Determination of the biaxial strain in the (110) plane required for a target density in HfO2 (P4_2/nmc)

Calculations at the PBE level with CP2K were used to find the biaxial strain in the (110) plane for which the density of HfO2 (P4_2/nmc) equals 10.31 g/cm³ to within 0.04 g/cm³. No runs are possible at settings other than -1.5, 0, +1.5 and +3 %.

A first run at 0 % gave 10.55 g/cm³.

The value obtained so far was too high. Since stretching a crystal usually lowers its density, the search moved to +3 %, which gave 10.06 g/cm³.

The target is reached at about +1.5 % according to a straight line through the last two results. At +1.5 %, the closest available setting, 10.29 g/cm³ was found.

The deviation from the target of 10.31 g/cm³ is smaller than the tolerance, and the search was stopped at this point.

A complete list of the runs, given in the order of execution, is provided in the table below.

| strain (%) | density (g/cm³) |
|---|---|
| 0 | 10.55 |
| 3 | 10.06 |
| 1.5 | 10.29 |